Finding a crystal with a chosen isotopically pure lattice thermal conductivity at 300 K among crystals of space group Imm2

There are 9 crystals of space group Imm2 to choose from. We look for one with an isotopically pure lattice thermal conductivity at 300 K of 104.26 W/(m K), within 3.00 W/(m K). The isotopically pure lattice thermal conductivity at 300 K is calculated with r2SCAN in the unnamed plane-wave code, one candidate at a time.

We already have the mean atomic mass of each candidate. The table shows these values.

| candidate | mean atomic mass (u) |
|---|---|
| In5Sb2As3 | 104.2 |
| AlGa2AsP2 | 50.5 |
| Ga3Sb2As | 87.9 |
| Ga2Se3 | 75.3 |
| BeHg2S3 | 84.4 |
| GaIn4Sb2P3 | 86.5 |
| Ga2InN3 | 49.4 |
| In3Sb2P | 103.2 |
| Al2Ga3N5 | 33.3 |

The choice is guided by earlier results for crystals of space group Imm2. In those, the mean atomic mass and the isotopically pure lattice thermal conductivity at 300 K mostly move in opposite directions. A higher mean atomic mass therefore points to a lower isotopically pure lattice thermal conductivity at 300 K. First comes Ga3Sb2As. The calculated isotopically pure lattice thermal conductivity at 300 K is 22.58 W/(m K). Too low. We move to a lower mean atomic mass and choose Al2Ga3N5 (33.3 u). The result is 103.06 W/(m K). The result is close enough to the target. This crystal is the answer.